Finding the right biaxial strain in the (001) plane for a chosen density in LaZr3Si4 (Pm)

At which biaxial strain in the (001) plane does the density of LaZr3Si4 (Pm) reach 5.63 g/cm³, within 0.01 g/cm³? Calculations with PBE in VASP 6.6.1 can answer this. Runs were possible at a fixed set of settings only. These were -2.25, -1.5, -0.75 and 0 %.

A first calculation at 0 % gives 5.54 g/cm³. The current value is too low. Here the physics helps, since stretching a crystal usually lowers its density. The next setting is therefore −0.75 %. It gives 5.59 g/cm³. Fitting a straight line to the last two runs gives about −1.35 %. So the next run is at −1.5 %. It gives 5.63 g/cm³. The target is reached, and the search ends after three runs.